Sought: which of 10 crystals that contain antimony has an isotopically pure lattice thermal conductivity at 300 K of 2.36 W/(m K), within 0.40 W/(m K). The isotopically pure lattice thermal conductivity at 300 K is calculated with PET-OMat-S+D3(BJ) in UPET, one candidate at a time.

Values of Debye temperature from earlier calculations are given for each candidate in the table below.

```
candidate,structure,elastic Debye temperature (K)
Al2InSbP2,Imm2,316.65
Ga7Sb3As4,R3m,276.18
AlGaIn2Sb4,P-4m2,210.00
Ga4In2Sb3As3,P3m1,247.72
Ga5InSb6,P3m1,226.80
Al4Sb2AsP,I-42m,341.63
CsMgSb,P4/nmm,168.41
CsZnSb,P-6m2,188.95
Ga3InSb4,P-43m,224.89
In7Sb3As4,R3m,197.09
```

The choice was guided by earlier results for crystals that contain antimony: where the Debye temperature is higher, the isotopically pure lattice thermal conductivity at 300 K is mostly higher as well.

1. The first candidate is Ga5InSb6, with an isotopically pure lattice thermal conductivity at 300 K of 6.04 W/(m K).
2. The value lies above the target. A lower Debye temperature is therefore sought, and AlGaIn2Sb4, at 210.00 K, gives 9.49 W/(m K).
3. Against the rule of thumb, AlGaIn2Sb4 moved the result away from the target. Clearly the Debye temperature is not the only factor, and the search goes on. To bring the result down, CsMgSb is calculated next, with a lower Debye temperature of 168.41 K. It gives 2.25 W/(m K).

This crystal meets the target. The search was completed in three runs.